At which biaxial strain in the (0001) plane does the band gap of Al4GaP5 (R3m) reach 1.51 eV, within 0.01 eV? Calculations with PBE in CP2K answer this. The structures used here are not relaxed with the present method but had been relaxed earlier with PBEsol. For this question the available settings are 0, +1, +2 and +3 %, and the answer must be drawn from among them.

The search starts at +3 %, where the calculation gives 1.42 eV. The first run used a setting at one end of the available range, and its value came out too low. Only the settings on one side of it therefore remain, and the next is +2 %, which gives 1.49 eV.

The step was in the right direction but too short. A run further on, at 0 %, gives 1.56 eV. A straight line through the last two points meets the target at about +1.4 %. The nearest available setting, +1 %, yields 1.55 eV. The search ends without a setting that meets the tolerance. The neighbouring settings +1 % and +2 % give results on either side of 1.51 eV, and of these +2 % comes closest, with 1.49 eV. Interpolating linearly between them places the target at about +1.7 %.